Which of 17 crystals that contain phosphorus has a Debye temperature of 278 K, within 10 K? The Debye temperature is calculated with PBEsol in VASP 6.6.1, one candidate at a time.

The table gives the known mean atomic mass for every candidate.

| candidate | structure | mean atomic mass (u) |
|---|---|---|
| AlGa2AsP2 | Imm2 | 50.55 |
| Al2Ga2InP5 | I-4m2 | 46.31 |
| LiLaCdP2 | Pmmm | 64.04 |
| In2SbP | P3m1 | 95.59 |
| Al2Ga3InP6 | P-4m2 | 46.98 |
| Al2AsP | P3m1 | 39.96 |
| W3P2N | R32 | 104.58 |
| In2BAsP2 | Imm2 | 62.89 |
| Al3P2N | I-4m2 | 26.15 |
| GaTlAsP | Pmm2 | 95.00 |
| Al4AsP3 | Amm2 | 34.47 |
| Mo3P2C | R32 | 60.30 |
| GaIn2SbP2 | P3m1 | 80.51 |
| Al2Ga2P3Cl3 | C2 | 39.27 |
| Al3BAs2P2 | Pm | 37.94 |
| In2AsP | R3m | 83.88 |
| Al5As4P | Imm2 | 46.56 |

Earlier results for crystals that contain phosphorus show that those with a higher mean atomic mass mostly have a lower Debye temperature. This guides the choice. First: Al3P2N, giving 590 K. To come down, the search turns to a higher mean atomic mass: GaTlAsP (mean atomic mass 95.00 u) yields 256 K. Too low, hence In2AsP, with mean atomic mass 83.88 u, which is lower. It gives 260 K. By a straight line through the last two results, the target lies at a mean atomic mass of about 33.84 u, so Al4AsP3 (34.47 u) is next: 484 K. A linear estimate places the target near a mean atomic mass of 79.91 u. Of the remaining candidates, GaIn2SbP2 (80.51 u) is closest and yields 278 K. The result meets 278 K within the tolerance, and this crystal is the one looked for.